We want to find the biaxial strain in the (0001) plane at which Al2Ga3InSb6 (P31m) attains an in-plane stress of 1.17 GPa, to within 0.20 GPa. This is done with a series of calculations using MACE-MPA-0 in MACE 0.3.16. The settings available for the runs are limited to -2.4, -1.2, +1.2 and +2.4 %.

Starting at −1.2 %, we obtain −1.30 GPa.

The result up to this point is too low. It is known that more stretching needs more tensile stress, so the setting has to be shifted accordingly, and with +2.4 % the calculation gives 2.27 GPa.

Drawing a straight line through the two latest results, we expect the target near +1.3 %. We therefore run at +1.2 %, the closest setting available, and obtain 1.19 GPa.

That is within the tolerance around the target of 1.17 GPa, which brings the search to an end.

For reference, every run discussed so far is collected in the following table, in the order in which it was carried out.

```
strain (%)	in-plane stress (GPa)
-1.2	-1.30
2.4	2.27
1.2	1.19
```